# Adjusting biaxial strain in the (001) plane to reach a set volume per atom for ZnSe (zinc blende)

At which biaxial strain in the (001) plane does the volume per atom of ZnSe (zinc blende) come to 22.446 Å³, within 0.020 Å³? This is determined by calculations with PBEsol in Quantum ESPRESSO 7.5. Calculations are restricted to the settings 0, +0.75, +1.5 and +2.25 %.

Run 1 at 0 %: 22.306 Å³. Status: the value is too low. It is known that stretching a crystal usually gives it more volume. Setting +1.5 % lies on the side this indicates, and its result is 22.561 Å³. Fitting a straight line to the last two results puts the target near +0.82 %. A run at +0.75 %, the nearest available setting, yields 22.435 Å³. This agrees with the target within tolerance, which ends the search.